We want the biaxial strain in the (010) plane at which YSc2In3N6 (C2/m) has a mean nearest-neighbour distance of 2.2747 Å, to within 0.0008 Å, and we find it with PBEsol calculations in VASP 6.6.1. The possible settings are 0, +0.5, +1 and +1.5 %. Runs at other values are not an option.

A first calculation at 0 % yields 2.2691 Å. Physics gives a clear hint here, since stretching a crystal usually moves its atoms apart. As the value so far is too low, the next step is +0.5 %, which yields 2.2747 Å. That is within the tolerance, so the search ends here after two runs.